Looking for a target band gap among crystals that contain gallium

We are looking for a crystal among 11 crystals that contain gallium with a band gap of 0.835 eV, give or take 0.100 eV. Each candidate is calculated in turn with PBE in VASP 6.6.1. The crystal structures had been relaxed with PBEsol before these calculations. We already have the mean atomic mass for each candidate, so we list it here:

| candidate | mean atomic mass (u) |
|---|---|
| Sc2AlGaO6 (Cm) | 28.26 |
| YSc3GaInN6 (Cm) | 41.03 |
| Ga6PN5 (P31m) | 43.28 |
| GaAl3N4 (Cm) | 25.84 |
| AlGaInAs3 (P3m1) | 72.72 |
| Al2Ga3InAs4N2 (Cm) | 58.80 |
| LiVGaS4 (Imma) | 36.55 |
| GaIn5Bi6 (P-4m2) | 158.14 |
| AlGa2As2P (Imm2) | 57.87 |
| AlGaAsP (Pc) | 50.65 |
| LiGaAg2 (Heusler) | 73.10 |

For crystals that contain gallium, earlier results suggest that the mean atomic mass and the band gap tend to move in opposite directions: a higher mean atomic mass mostly means a smaller band gap. That guides which candidate to try. We start with AlGaInAs3, which gives 0.179 eV. Since that falls short, we go for a lower mean atomic mass. AlGa2As2P, with a mean atomic mass of 57.87 u, gives 1.351 eV. A linear estimate based on the last two results lands at a mean atomic mass of about 64.41 u. The nearest remaining candidate, Al2Ga3InAs4N2 (58.80 u), gives 0.793 eV. The result falls inside the tolerance, so this crystal is the one we were after.